## Finding a crystal with a given minimum direct gap among crystals with the zinc-blende structure

The aim is to find, among 10 crystals with the zinc-blende structure, one with a minimum direct gap of 1.86 eV, within a tolerance of 0.10 eV. The calculations use PBE in Elk and are done one candidate at a time. The structures used here are not relaxed with the same method. They were relaxed earlier with LDA.

Each candidate's mean atomic mass is known in advance and appears in the table below.

| candidate | mean atomic mass (u) |
|---|---|
| SnC | 65.36 |
| SiGe | 50.36 |
| HfC | 95.25 |
| MgO | 20.15 |
| BP | 20.89 |
| TiC | 29.94 |
| SiC | 20.05 |
| AlP | 28.98 |
| InP | 72.90 |
| GaP | 50.35 |

Among crystals with the zinc-blende structure, a higher mean atomic mass has mostly gone with a smaller minimum direct gap in earlier results. We use this to pick the next candidate.

The search begins with MgO, and the result is 3.81 eV.

The result lies above the target, so the search moves to a higher mean atomic mass. SiGe, at 50.36 u, gives 1.91 eV.

The search therefore ends with this crystal.